# A screen of crystals that contain indium for a chosen effective electron mass

Using mBJ in VASP, the effective electron mass was computed candidate by candidate to find, among 11 crystals that contain indium, one at 0.304 mₑ within 0.020 mₑ. The crystal structures had been relaxed with PBEsol before these calculations.

The minimum direct gap of each candidate, known from earlier calculations, is listed below.

\begin{tabular}{lrr}
\hline
candidate & structure & minimum direct gap (eV) \\
\hline
ScAl2InO6 & R3 & 5.5 \\
Rb2GaInSe4 & I-42m & 3.0 \\
AlGaInP3 & P3m1 & 2.0 \\
Al2InSbP2 & I-4m2 & 1.6 \\
AlIn2As3 & Cm & 1.2 \\
AlGa2InO6 & R3 & 4.7 \\
Sc2InN3 & P3m1 & 2.8 \\
YAl2InN4 & I-4 & 3.4 \\
ScInBi2O6 & R-3 & 3.9 \\
YAl2InN4 & P3m1 & 2.4 \\
AlIn2Sb3 & Cm & 0.9 \\
\hline
\end{tabular}

Earlier results for crystals that contain indium showed that those with a larger minimum direct gap mostly had a larger effective electron mass. This trend guided the choice of candidates.

The first candidate was Rb2GaInSe4, with a calculated effective electron mass of 0.464 mₑ.

The result exceeded the target, so a candidate with a smaller minimum direct gap was calculated next. For Al2InSbP2, with 1.6 eV, the result was 0.306 mₑ.

This crystal was therefore identified as the one sought, and the search ended after two runs.